**Locating a wanted refractive index at 589 nm with excitons among crystals that contain carbon**

The task is to find, among 12 crystals that contain carbon, the one with a refractive index at 589 nm with excitons of 1.624 within 0.050. Calculations with G0W0+BSE in VASP 6.6.1 treat the candidates one by one. The crystal structures come from an earlier relaxation with a different method, HSE06.

The table below gives the known mean atomic mass for all candidates.

\begin{tabular}{lrr}
\hline
candidate & structure & mean atomic mass (u) \\
\hline
SiC2N4 & Pn-3m & 15.45 \\
ZnCN2 & R-3m & 26.35 \\
MgZn3C4N8 & R-3m & 23.78 \\
Li2CO3 & P6\_3/mmc & 12.31 \\
SiC & zinc blende & 20.05 \\
MgZnC2N4 & P2/m & 21.22 \\
SiC & P6\_3mc & 20.05 \\
SiC & P3m1 & 20.05 \\
NaLiCO3 & P6\_3/mmc & 14.99 \\
NaLi3C2O6 & P-3m1 & 13.65 \\
GeC & zinc blende & 42.32 \\
Na3LiC2O6 & P-6m2 & 16.33 \\
\hline
\end{tabular}

Among crystals that contain carbon, a higher mean atomic mass mostly goes with a higher refractive index at 589 nm with excitons, according to earlier results. The search uses this to choose candidates.

1. Starting with GeC, the search obtains 2.900.
2. That is too high, so the next candidate has a lower mean atomic mass: MgZn3C4N8, with a mean atomic mass of 23.78 u. It gives 2.023.
3. By a linear estimate, the target corresponds to a mean atomic mass of about 15.35 u. Of the candidates left, SiC2N4 with 15.45 u comes closest and returns 1.646.

The crystal therefore fits the target, which ends the search.